The question is which strain along the line at right angles to a shortest lattice vector under uniaxial stress brings the mean nearest-neighbour distance of TaWSe2S2 (single layer) to 2.4595 Å, within 0.0005 Å. It is answered with PBEsol in GPAW 26.7.0. The data set covers -1.6, -0.8, 0, +0.8 and +1.6 % and no other settings.

We start at 0 %. This gives 2.4538 Å. The last value was too low. It is known that stretching a crystal usually moves its atoms apart. The next run therefore uses +0.8 %, and the result is 2.4566 Å. The last two runs give a linear estimate of about +1.63 %. The next run is at +1.6 %, the nearest available setting. It gives 2.4594 Å. This matches the target of 2.4595 Å within the tolerance. The search stops after three runs.